**Which of the films that contain selenium has the wanted ionisation energy?**

Out of 11 films that contain selenium, which one has an ionisation energy of 6.82 eV (within 0.09 eV)? To find out, we calculated the ionisation energy for the candidates one after the other, using PBE0@PBE in GPAW 26.7.0. For the crystal structures we relied on a previous relaxation done with PBEsol. Here are the band gaps of all the candidates, as found in earlier calculations.

| candidate | crystal structure | film | band gap (eV) |
|---|---|---|---|
| ZnCdSeS(11-20) | R3m | 4.1 Å | 3.941 |
| MgZn2Te2Se(100) | Imm2 | 4.3 Å | 4.022 |
| MgZnSeS(11-20) | P3m1 | 7.9 Å | 4.416 |
| TlBiTeSe(11-20) | R3m | 6.5 Å | 1.285 |
| Pb3TeSe2(110) | I4/mmm | 6.2 Å | 2.060 |
| CdSe(11-20) | wurtzite | 4.3 Å | 3.688 |
| Zn4SeS3(010) | Cm | 3.8 Å | 4.909 |
| ZnSe(11-20) | wurtzite | 7.9 Å | 3.911 |
| BaSeS3(001) | P2_1/m | 20.4 Å | 2.622 |
| In2Se3(110) | Imm2 | 3.9 Å | 3.283 |
| Zn2SeS(010) | Cm | 5.8 Å | 4.302 |

To pick candidates, we used a trend from earlier results for films that contain selenium. There, a larger band gap mostly comes with a higher ionisation energy.

We started with In2Se3(110), which gives 6.67 eV.

The result is too low. CdSe(11-20), with a band gap of 3.688 eV, is a candidate with a larger band gap, and it gives 6.86 eV.

That is close enough, so this is the one.